We want the volume per atom of Mg4GaCuO6 (P2/m) to come to 9.472 Å³, give or take 0.020 Å³, by changing the pressure. Each run is a calculation with PBEsol in VASP 6.6.1. Only the following settings are available for runs: 0, 2, 4 and 8 GPa.

We begin at 0 GPa and obtain 9.593 Å³. Here pressure lowers the volume per atom. With the value so far too high, that places the next run at 4 GPa, and the result there is 9.334 Å³. A straight line through the last two runs reaches the target at about 1.9 GPa. The nearest available setting is 2 GPa, which gives 9.458 Å³. That is within the tolerance, and the search is complete.